Aim: find the biaxial strain in the (111) plane at which the Fermi velocity of GaCo (CsCl type) reaches 2.584 ×10⁵ m/s, within 0.005 ×10⁵ m/s. Calculations with PBEsol in Quantum ESPRESSO 7.5 answer this. Calculations can be done at -1.5, -0.75, 0, +0.75 and +1.5 % and at no other setting.

The search starts at 0 %. The result is 2.639 ×10⁵ m/s. This is too high. The direction is not yet known, so a second run is made at -1.5 %. It gives 2.677 ×10⁵ m/s. Drawing a straight line through the last two results points to about +2.17 %. The next run is at +1.5 %, the nearest possible. It gives 2.582 ×10⁵ m/s. The target 2.584 ×10⁵ m/s is met within the tolerance. The search ends here.